### Which of the crystals of space group P6_3/mmc has the wanted density?

Task: which of 13 crystals of space group P6_3/mmc has a density of 12.866 g/cm³, within 0.300 g/cm³? We calculate the density with r2SCAN in the unnamed code, one candidate at a time. For every candidate, the mean atomic mass is known in advance. Here it is.

```
candidate  mean atomic mass (u)
Mn3Pt                     89.97
CsNiCl3                   59.59
Ti3In                     64.61
Ti2InC                    55.64
Mg2ZnO3                   27.00
ReB2                      69.28
Ti2AlC                    33.68
SrCuP                     60.71
Sn2SN2                    59.50
Ni3Si                     51.04
Nb4VSe8                   81.10
CaCd2                     88.30
AlAgS2                    49.74
```

Earlier results for crystals of space group P6_3/mmc show a pattern. Those with a higher mean atomic mass mostly have a higher density. This guides our choice. The first candidate is Sn2SN2. The calculation gives 6.608 g/cm³. The result is too low, so we go to a higher mean atomic mass. The next candidate is CaCd2 (mean atomic mass 88.30 u). We get 5.881 g/cm³. The result for CaCd2 moved away from the target. This goes against the rule of thumb. So the mean atomic mass is not all that counts. We continue the search. We are below the target and therefore move to a higher mean atomic mass. For Mn3Pt, at 89.97 u, we find 12.825 g/cm³. This value is close enough to 12.866 g/cm³. We have found our crystal.